Screening films that contain gallium by work function

The aim is to find, among 14 films that contain gallium, a crystal whose work function is 4.498 eV within 0.040 eV. We use PBE in the unnamed plane-wave code and calculate one candidate at a time. Here are the mean nearest-neighbour distances of the candidates, from calculations done before.

\begin{tabular}{lrrr}
\hline
candidate & crystal structure & film & mean nearest-neighbour distance (Å) \\
\hline
Ga2BiSb(11-20) & R3m & 6.7 Å & 2.716 \\
Sc2Ta2GaAs(110) & F222 & 9.1 Å & 2.744 \\
Mn2AlGa(110) & Pmmm & 10.9 Å & 2.617 \\
Ga3InPt2(001) & – & 8 Å, In at the surface & 2.618 \\
La2AlGa3Ni2(100) & Cmmm & 10.6 Å & 2.608 \\
GaBi(100) & P4/nmm & 4.7 Å & 3.035 \\
GaInN2(010) & R-3m & 7.9 Å & 2.109 \\
GaFe3(111) & – & 8 Å, Fe at the surface & 2.523 \\
Y5Mn5Al3Ga2(100) & – & 10 Å, Ga at the surface & 2.638 \\
Mn3Ga2Fe3(111) & – & 8 Å, Mn at the surface & 2.574 \\
AlGa2P2N(010) & – & 12 Å, N at the surface & 2.152 \\
LaGa2Ni(100) & Cmmm & 8.5 Å & 2.592 \\
ScAl3Ga2N6(010) & C2/m & 4.5 Å & 2.038 \\
Sc3GaIn2N6(100) & C2/m & 14.5 Å & 2.155 \\
\hline
\end{tabular}

Earlier results for films that contain gallium show that those with a larger mean nearest-neighbour distance mostly have a smaller work function. This guides the choice of candidates.

1. We start with ScAl3Ga2N6(010), which gives 4.702 eV.
2. The result is above the target. Next is Sc3GaIn2N6(100), with a larger mean nearest-neighbour distance of 2.155 Å, which gives 4.138 eV.
3. A straight line through the last two points reaches the target at a mean nearest-neighbour distance near 2.080 Å. The best match left is GaInN2(010), with a mean nearest-neighbour distance of 2.109 Å, which gives 4.509 eV.

This crystal is the one we were looking for.